**Crystals that contain silver: screening by transverse speed of sound**

Target transverse speed of sound: 1.93 km/s, within 0.07 km/s. Candidates: 12 crystals that contain silver. Calculated one by one, MACE-MPA-0, MACE.

Each candidate already has a calculated volume per atom. The values are below.

```json
[
  {"candidate": "LaV2AgO6", "structure": "P4/mmm", "volume per atom (Å³)": 11.897},
  {"candidate": "NiAg2Ru", "structure": "R3m", "volume per atom (Å³)": 15.142},
  {"candidate": "CuAg2Bi", "structure": "P3m1", "volume per atom (Å³)": 20.831},
  {"candidate": "Al5CoAg", "structure": "Cm", "volume per atom (Å³)": 15.186},
  {"candidate": "Ag2PbTe3", "structure": "Cc", "volume per atom (Å³)": 35.268},
  {"candidate": "ScAgO3", "structure": "cubic perovskite", "volume per atom (Å³)": 12.861},
  {"candidate": "Al2Ni2CuAg5", "structure": "Pm", "volume per atom (Å³)": 15.578},
  {"candidate": "LiNbAgBiO6", "structure": "R3", "volume per atom (Å³)": 12.844},
  {"candidate": "Ta2AgAu", "structure": "Pmmm", "volume per atom (Å³)": 17.391},
  {"candidate": "CuAg3SO", "structure": "R3m", "volume per atom (Å³)": 20.886},
  {"candidate": "AlAgSnTe4", "structure": "I-4", "volume per atom (Å³)": 34.736},
  {"candidate": "InCuAg2", "structure": "P3m1", "volume per atom (Å³)": 18.269}
]
```

Among crystals that contain silver, earlier results link a larger volume per atom to a lower transverse speed of sound in most cases. The choice follows this. Began with InCuAg2, which gives 1.47 km/s. This is below the target, so a crystal with a smaller volume per atom is next: ScAgO3, with 12.861 Å³. It gives 2.37 km/s. From the last two results, a straight line points to a volume per atom of about 15.505 Å³. Ran Al2Ni2CuAg5 (15.578 Å³): 1.93 km/s. Al2Ni2CuAg5: 1.93 km/s. On target. Finished.